How the biaxial strain in the (110) plane can be chosen to give ZrHfO4 (P-4m2) a set density

Our aim is to find the biaxial strain in the (110) plane at which ZrHfO4 (P-4m2) has a density of 8.19 g/cm³, within 0.02 g/cm³. To this end we carry out a series of PBE calculations in Quantum ESPRESSO. The calculations, however, can be carried out only at -1.6, -0.8, 0, +0.8 and +1.6 %, so any answer has to come from among these settings.

The search opens with a run at +0.8 %, which gives 7.97 g/cm³.
To correct a value that is too low, we use the fact that stretching a crystal usually lowers its density. It points to -0.8 % as the next setting, for which we find 8.18 g/cm³.
The result therefore lies close enough to the target of 8.19 g/cm³, and we stop after two runs.